Finding the pressure that gives CaMg2As2 (P-3m1) a chosen lattice parameter a

At what pressure does the lattice parameter a of CaMg2As2 (P-3m1) reach 4.3146 Å, to within 0.0050 Å? We answer this with calculations using PET-OMat-S in UPET 0.3.1. The choice is restricted to 0, 1, 2, 3 and 4 GPa, since these are the only settings at which a run can be made.

Our first calculation is made at 0 GPa. It gives 4.3835 Å. So far the value is too high. Physics gives a clear hint here: pressure usually shortens the lattice parameters. Following that hint, we move to 1 GPa and obtain 4.3584 Å. A straight line through the last two runs reaches the target at about 2.7 GPa. The nearest setting available is 3 GPa, which gives 4.3136 Å. The search is finished, since this value is close enough to 4.3146 Å. It took three runs.